At which isotropic strain does the shortest interatomic distance of Ge (I4/mmm) reach 2.353 Å, within 0.008 Å? Calculations with PBE in the unnamed code answer this. No setting other than -4.8, -0.74, 0 and +1.41 % can be run.

At 0 %, the starting value is 2.486 Å. So far the result is too high, and stretching the lattice lengthens the bonds. The search therefore moves to −4.8 %, with 2.358 Å. That matches 2.353 Å within tolerance, so the search stops here, after two runs.